For Hf3Si3N8 (R3), I need the share of Hf replaced by Zr that brings the density to 7.09 g/cm³, within 0.20 g/cm³. The runs use PBEsol in Quantum ESPRESSO. Only 0, 33.3, 66.7 and 100 % can be computed, so I stay with those.

Starting point 100 %. Result: 4.78 g/cm³. Since the first run sat at an extreme setting and gave too low a value, only one direction is left to search. The next run used 66.7 %. It gave 5.69 g/cm³.

A linear estimate gives about 15 %. I take 0 %, the nearest setting, and get 7.52 g/cm³. The results at 0 % and 66.7 % bracket the target. At 33.3 %, between them, I get 6.60 g/cm³. The search ends without a match. 0 % and 33.3 % are neighbouring settings whose results bracket 7.09 g/cm³, yet both miss the tolerance. I keep 0 % as the closest, at 7.52 g/cm³. Interpolating linearly, 7.09 g/cm³ would be reached at about 16 %.